The search covers 9 crystals of two elements, and ends when a candidate with a Young's modulus of 41.8 GPa, within 4.0 GPa, is found. Each MACE-MPA-0 calculation is done in MACE. Previously calculated values of the volume per atom are as follows for each candidate.

```
candidate    structure  volume per atom (Å³)
HgSe       zinc blende                 31.11
Nb2Hg         P6_3/mmc                 18.78
CuCl       zinc blende                 20.03
SrI2          fluorite                 43.48
Ta3Te4          P6_3/m                 25.83
Nb2Se5          I4/mmm                 40.56
NaBi3       Cu3Au type                 30.56
RuMo3            Fm-3m                 15.19
Ni5Pd3            P2/m                 12.71
```

For crystals of two elements, previous results suggest that the Young's modulus is mostly lower when the volume per atom is larger, and the candidates are chosen with this in mind.

The first calculation, for RuMo3, gives a Young's modulus of 123.5 GPa.

The value is above the target. The next candidate has a larger volume per atom: NaBi3, at 30.56 Å³, which gives 34.5 GPa.

The result falls short of the target, so a crystal with a smaller volume per atom is needed. Ta3Te4, with 25.83 Å³, gives 85.0 GPa.

The search ended without a match. Going by the results so far and the rule that guided the search, the wanted crystal should have a volume per atom between 25.83 Å³ and 30.56 Å³, but none of the untried candidates falls within that range. The closest result was that of NaBi3, at 34.5 GPa.